### Picking from crystals of space group R3m the crystal closest to a target Debye temperature

We look among 11 crystals of space group R3m for one whose Debye temperature is 180 K, to within 20 K. Each candidate is calculated separately with PET-OMAD-S in UPET. The mean atomic mass is known for all candidates. Here it is:

| candidate | mean atomic mass (u) |
|---|---|
| Al5In2P7 | 42 |
| Sc3GaIn3N7 | 46 |
| SiSn2Pb | 118 |
| B4Sb2AsP | 49 |
| ZnAlSbTe | 85 |
| Si7Sn | 39 |
| Be4CdS5 | 31 |
| Si7Ge3 | 41 |
| AlBPN | 21 |
| AlGaB2N4 | 22 |
| GaAlN2 | 31 |

Among crystals of space group R3m, a higher mean atomic mass has mostly gone with a lower Debye temperature in earlier results, so the search uses that.

The first crystal calculated is Si7Sn. Result: 430 K. Since that is too high, we pick a crystal with a higher mean atomic mass, namely ZnAlSbTe at 85 u. It gives 252 K. The result is above the target, so we move to a higher mean atomic mass. SiSn2Pb has 118 u and gives 183 K. So this is the crystal we were looking for.